This search addresses the biaxial strain in its plane at which Li4I2O (single layer) attains a minimum direct gap of 4.591 eV (tolerance 0.007 eV), using VASP 6.6.1 at the PBEsol level. No settings other than 0, +0.75, +1.5 and +2.25 % were available for the calculations.

At +0.75 %, a value of 4.550 eV is obtained. The result is too low. Since a single run does not indicate which direction to take, a further calculation at 0 % is made, yielding 4.592 eV. With this value, the target of 4.591 eV is reached within the tolerance after two runs, and the search was stopped. Interpolation between the runs places a value of exactly 4.591 eV at about +0.018 %.